The aim was to find the biaxial strain in the (0001) plane at which the band gap of Ge2SnN4 (R3m) reached 0.48 eV, within 0.02 eV. This was determined by calculations with PBE in GPAW 26.7.0. Only the settings 0, +0.8, +1.6 and +2.4 % were accessible to the calculations.

The first run, at 0 %, gave 0.72 eV. Because the opening run sat at an extreme of the range and its result exceeded the target, the search continued from the one side left open. Setting +1.6 % was tried next and yielded 0.49 eV. This met the target of 0.48 eV within the tolerance, and no further runs were made.